Task: among 12 crystals that contain potassium, find one with a volume per atom of 22.0 Å³ to within 1.0 Å³. Candidates are calculated one after another with PET-OMat-S in UPET. We already have the mean atomic mass for all candidates, listed here:

| candidate | structure | mean atomic mass (u) |
|---|---|---|
| KNaH2S2 | Pm | 21 |
| Cs2KScCl6 | Fm-3m | 56 |
| KLaHf2O6 | Amm2 | 63 |
| K2PbBi3 | R-3m | 152 |
| K2InAuI6 | P4/mmm | 115 |
| K2Se | antifluorite | 52 |
| K3Ag3Bi2 | P-6m2 | 107 |
| K4PdPtC4 | P-3m1 | 51 |
| K3TaNb2O9 | P4/mmm | 42 |
| K2SnI6 | P2_1/c | 106 |
| KEuHfNbO6 | F-43m | 56 |
| K3ScF6 | Fm-3m | 28 |

The choice is guided by earlier results for crystals that contain potassium, where a higher mean atomic mass mostly came with a larger volume per atom.

K2Se goes first and gives 38.9 Å³. Since the value exceeds the target, the next candidate is KNaH2S2, whose mean atomic mass is lower at 21 u. Its result is 21.6 Å³. This is the crystal we were looking for, found after two runs.